Search for a target ionisation energy among sheets that contain selenium

This section searches 8 sheets that contain selenium for one whose ionisation energy is 5.107 eV, within 0.030 eV. Each candidate is calculated separately with rVV10 in Quantum ESPRESSO.

Values of band gap from earlier calculations are available for all candidates and are given below.

```
candidate            form  band gap (eV)
Ge2SeS           4 layers           1.16
PbAs2Te2Se2  single layer           0.60
WSe2             2 layers           1.28
HfSe2        single layer           0.67
MoSe2            3 layers           0.95
PtGeSe2S2        2 layers           0.88
Sc2TeSe2     single layer           1.01
GeSe             2 layers           1.07
```

For sheets that contain selenium, a larger band gap has in earlier results usually been accompanied by a lower ionisation energy. The next candidate was selected accordingly.

Starting with Sc2TeSe2, the calculated value is 5.750 eV.

The value exceeds the target. The next candidate therefore has a larger band gap: WSe2, at 1.28 eV, which gives 5.122 eV.

Its value lies within the tolerance, and it is thus the crystal sought.